For LiAgS (Cmcm), we search for the biaxial strain in the (010) plane at which the minimum direct gap equals 2.076 eV within 0.030 eV. All runs use mBJ in VASP. The calculations start from structures already relaxed with LDA. Runs are possible at -2, -1, 0, +1 and +2 %, and at no other setting.

We start at 0 % and obtain 2.408 eV.

This exceeds the target, and one point cannot tell the direction. A second run at +1 % gives 2.563 eV.

The linear estimate from the last two runs points to about −2.1 %. We run at −2 %, the closest available setting, and obtain 2.082 eV.

That is close enough to the target 2.076 eV, and the search ends. It takes three runs in total.

The table lists every run described above, in the order in which we make them.

| strain (%) | minimum direct gap (eV) |
|---|---|
| 0 | 2.408 |
| 1 | 2.563 |
| −2 | 2.082 |